We seek the biaxial strain in the (0001) plane that brings the band gap of Si3N4 (P31c) to 4.127 eV. The tolerance is 0.020 eV. Calculations use vdW-DF-cx in SIESTA. The crystal structures were relaxed with LDA beforehand. Calculations are available only at 0, +0.8, +1.6 and +2.4 %.

The search begins at +1.6 %, with a result of 4.297 eV. The value lies above the target. A second run, at 0 %, gives 4.607 eV and shows the direction.

A linear estimate from the last two runs gives about +2.48 %. We run at +2.4 %, the closest setting, and obtain 4.138 eV. It matches the target of 4.127 eV within the tolerance. No further runs are needed.